Calculations with LDA in CP2K are used to find the pressure for which ZrH2 (I4/mmm) attains a volume per atom of 8.4 Å³, to within 0.1 Å³. The settings considered here are restricted to 0, 5, 10 and 15 GPa.

At 0 GPa, a value of 8.7 Å³ is obtained.

It is known that pressure lowers the volume per atom. With the current value too high, the calculation was therefore repeated at 5 GPa, which yielded 8.4 Å³. The target is thus reached within the tolerance, and the search was completed after two runs.